Which of 13 single layers has an electron affinity of 4.257 eV, within 0.060 eV? The electron affinity is calculated for one candidate at a time, with optB86b-vdW in VASP. The crystal structures were relaxed beforehand with r2SCAN+D3(BJ).

For each candidate, the band gap is already known from earlier calculations. The values are:

```
candidate   band gap (eV)
GaTe                 1.52
BiBrO                2.45
GaSe                 2.02
Sn4TeSe4S3           0.70
Cd2I3Cl              2.20
HfS2                 1.29
AsPTe3               0.42
AlClO                5.94
NbI2O                0.90
BiSbTe3              0.77
TiGeTe6              0.38
PtSn2S6              1.47
InSbS                1.79
```

Known trend for single layers: as band gap rises, electron affinity mostly falls. The choice of candidates follows this. The search starts with PtSn2S6, which gives 4.977 eV. Too high. So the next pick has a larger band gap. Cd2I3Cl, with 2.20 eV, gives 4.231 eV. Target met by Cd2I3Cl: 4.231 eV. Runs made: two runs.